### The biaxial strain in the (100) plane that gives HfV2H4 (I4_1/a) a chosen volume per atom

Here, MACE-MPA-0 calculations in MACE locate the biaxial strain in the (100) plane that gives HfV2H4 (I4_1/a) a volume per atom of 8.32 Å³ to within 0.02 Å³. Runs are possible at -2, -1, 0, +1 and +2 % only.

A first run at +2 % returns 8.39 Å³. The value so far is too high. Since stretching a crystal usually gives it more volume, the search moves to 0 %, which gives 8.24 Å³. A linear estimate from the last two runs puts the target near +1.1 %. The run at +1 %, the closest setting available, gives 8.32 Å³. This result is close enough to 8.32 Å³, and the search ends after three runs.